### Search among crystals that contain antimony for a set minimum direct gap

Which of 12 crystals that contain antimony has a minimum direct gap of 0.472 eV, to within 0.040 eV? Each candidate is calculated in turn with r2SCAN+rVV10 in VASP. All structures used here had previously been relaxed with PBEsol. Each candidate's mean atomic mass is available beforehand and is given in the table.

| candidate | structure | mean atomic mass (u) |
|---|---|---|
| Ga5SbAs2P2 | I-4m2 | 68 |
| SrCaMg4Sb4 | P2/m | 71 |
| BaSrMg4Sb4 | P2/m | 81 |
| AlGa5Sb6 | P3m1 | 92 |
| Al5SbAs2P2 | I-4m2 | 47 |
| Tl3SbTe3 | R3m | 160 |
| KMgSb | P6_3mc | 62 |
| Rb2TlSbCl6 | Fm-3m | 71 |
| AlIn3SbAs3 | Pmm2 | 90 |
| Ga4SbAs2P | Pmm2 | 73 |
| Al2SbP | R3m | 52 |
| Al4Sb3As | P-43m | 69 |

In earlier results for crystals that contain antimony, those with a higher mean atomic mass have mostly had a smaller minimum direct gap. This trend, which holds for crystals that contain antimony, is used to guide the choice. The first candidate is Al4Sb3As, with a minimum direct gap of 1.250 eV. This is too high, so a crystal with a higher mean atomic mass is tried next: Tl3SbTe3, whose mean atomic mass is 160 u. It gives 0.440 eV. With this result the crystal sought has been found, and the search ends.